Finding the strain along [100] under uniaxial stress that gives YbH2 (Pnma) a chosen band gap

Which strain along [100] under uniaxial stress gives YbH2 (Pnma) a band gap of 2.67 eV, within 0.02 eV? Calculations with PBEsol, carried out in VASP, settle this. Calculations are available only at -2, -1, 0, +1 and +2 %.

Starting at 0 %, the calculation returns 2.54 eV.

The result lies below the target. A single run gives no direction, so the next run is at +2 %. This yields 2.77 eV.

A linear estimate based on the two most recent runs gives about +1.1 %. The nearest setting available is +1 %, and the result there is 2.67 eV.

This meets the target of 2.67 eV within the tolerance. Three runs were needed in total.